I am looking for a crystal among 14 crystals of space group P6/mmm whose density is 4.8 g/cm³, within 0.2 g/cm³. Each candidate is calculated in turn with PBE in the unnamed code. Here is the mean atomic mass of each candidate, known beforehand.

```json
[
  {"candidate": "Ta3S5", "mean atomic mass (u)": 87.89},
  {"candidate": "GeP5", "mean atomic mass (u)": 37.92},
  {"candidate": "HfB4", "mean atomic mass (u)": 44.35},
  {"candidate": "Zn2F", "mean atomic mass (u)": 49.92},
  {"candidate": "KRu4", "mean atomic mass (u)": 88.68},
  {"candidate": "SiC", "mean atomic mass (u)": 20.05},
  {"candidate": "Al3Rh2", "mean atomic mass (u)": 57.35},
  {"candidate": "ZrGa2Se2", "mean atomic mass (u)": 77.72},
  {"candidate": "Sr2MgAl3", "mean atomic mass (u)": 46.75},
  {"candidate": "CsH2", "mean atomic mass (u)": 44.98},
  {"candidate": "Be2Pd", "mean atomic mass (u)": 41.48},
  {"candidate": "Ti2In", "mean atomic mass (u)": 70.18},
  {"candidate": "AlAs4", "mean atomic mass (u)": 65.33},
  {"candidate": "Ga2SeS3", "mean atomic mass (u)": 52.43}
]
```

For crystals of space group P6/mmm, those whose mean atomic mass is higher have mostly had a density that is higher as well, according to earlier results. That guides which candidate comes next.

Ga2SeS3 is calculated first and gives 2.6 g/cm³. That is too low, so the next candidate should have a higher mean atomic mass: ZrGa2Se2, with 77.72 u. It gives 5.6 g/cm³. A straight line through the last two results puts the target at a mean atomic mass of about 70.98 u. Of those left, Ti2In comes nearest (70.18 u). It gives 5.8 g/cm³. Ti2In does not follow the rule of thumb: its result moved away from the target. So mean atomic mass is not the whole story. The search goes on. Since the value is too high, a lower mean atomic mass is needed. Al3Rh2 has 57.35 u and gives 4.0 g/cm³. A linear estimate from the last two results gives a mean atomic mass of about 63.05 u. The closest remaining candidate is AlAs4 (65.33 u). Its result is 4.9 g/cm³. This is the crystal that was looked for, so the search ends here.